A crystal with a wanted minimum direct gap among crystals that contain germanium

Using SIESTA 5.4.2 and vdW-DF-cx, the minimum direct gap of 12 crystals that contain germanium is calculated candidate by candidate until one reaches 1.98 eV within 0.10 eV. These values were computed on structures relaxed beforehand with PBE.

We start from the mean atomic mass, which is known for all candidates:

```
candidate,structure,mean atomic mass (u)
GeSnO4,Cmmm,42.56
Si4Ge5Sn,Imm2,59.42
SiGeO4,C222_1,27.45
LiAgGeO3,Pmm2,39.24
Y2SiGeO7,Cm,35.50
SiGe5N8,I-4,35.95
In2Ge2O7,C2/m,44.26
ZrHfGeO6,P3m1,48.70
Ge3SnO8,Immm,38.72
Si2GeN4,Pm,26.40
HfGe3O8,Immm,43.70
Mg2SiGeO6,Cm,24.53
```

To guide the choice, we use a trend from earlier results for crystals that contain germanium: those with a higher mean atomic mass mostly have a smaller minimum direct gap.

1. Starting with HfGe3O8, the calculation gives a minimum direct gap of 1.13 eV.
2. To bring the value up, the next candidate has a lower mean atomic mass: Ge3SnO8 (38.72 u). It returns 0.60 eV.
3. Against the rule of thumb, the result for Ge3SnO8 moved away from the target, so mean atomic mass is not all that counts. The search continues. As the value falls short of the target, the next candidate should have a lower mean atomic mass. This is SiGeO4, at 27.45 u, which gives 4.14 eV.
4. From a linear estimate, the target corresponds to a mean atomic mass near 34.33 u. The closest remaining crystal is Y2SiGeO7, at 35.50 u, and its result is 4.36 eV.
5. Contrary to expectation, Y2SiGeO7 takes us further from the target, a sign that mean atomic mass is not all that counts. We continue searching. To bring the value down, SiGe5N8 is calculated (mean atomic mass 35.95 u, higher): 2.05 eV.

Here we have found the crystal in question, and no further run is needed.